Zn2SiSnO6 (R3): finding the biaxial strain in the (0001) plane for a given band gap

The band gap of Zn2SiSnO6 (R3) is to be brought to 2.19 eV, within 0.02 eV, by choosing the biaxial strain in the (0001) plane. Each run is a PBEsol calculation in GPAW. We may carry out runs at 0, +0.8, +1.6 and +2.4 % and at no intermediate or additional settings.

At 0 % the result is 2.32 eV. The first run, at the outermost setting, gave a value that is too high. With that, the search can only move in one direction. Next comes +1.6 %, with a result of 2.08 eV. A linear estimate from the last two runs puts the target near +0.87 %. We take the closest setting, +0.8 %, and obtain 2.20 eV. That lies within the tolerance, and the search is complete after three runs.